**Searching arsenic-doped crystals for a chosen substitution energy**

We looked among 12 arsenic-doped crystals for one whose substitution energy came to 0.694 eV, within 0.100 eV, calculating one candidate after another with PBE in VASP 6.6.1.

Previous calculations supplied the starting point, namely the change in volume per atom of each candidate, listed here.

\begin{tabular}{lrrr}
\hline
candidate & crystal structure & defect & change in volume (\%) \\
\hline
TiSiC2 & P6\_3mc & As-doped, cell of 32 atoms & 4.2 \\
Zr2Ge2PCl & P4mm & As-doped, cell of 24 atoms & 0.3 \\
NaAlSi & Cmme & As-doped, −1\% biaxial strain in the (110) plane, cell of 24 atoms & 1.0 \\
MgZn2HgS4 & P3m1 & As-doped, cell of 32 atoms & 0.6 \\
Sn3TeSe2 & P-3m1 & As-doped, cell of 24 atoms & -1.5 \\
Li5CuSO2 & P4/mmm & As-doped, cell of 36 atoms & 1.6 \\
Pd4Si3Ge & R3 & As-doped, cell of 32 atoms & 0.3 \\
LiFeP & P4/nmm & As-doped, cell of 24 atoms & 1.2 \\
MoP & WC type & As-doped, −0.8\% biaxial strain in the (0001) plane, cell of 36 atoms & 0.4 \\
V6OsGe & Pm-3 & As-doped, cell of 32 atoms & -0.1 \\
InAlN2 & Cm & As-doped, cell of 32 atoms & 4.6 \\
MgZnSeS & Pmm2 & As-doped, cell of 32 atoms & 0.2 \\
\hline
\end{tabular}

The choice of candidates drew on a pattern seen earlier in arsenic-doped crystals: where the change in volume per atom was larger, the substitution energy was mostly higher as well. First came As-doped Li5CuSO2, and its substitution energy turned out to be 3.106 eV. With the result too high, the next pick was As-doped Sn3TeSe2, whose change in volume per atom was smaller at −1.5 %. It gave 0.630 eV. That was close enough to 0.694 eV, so this crystal was the one the search had been looking for. It took two runs.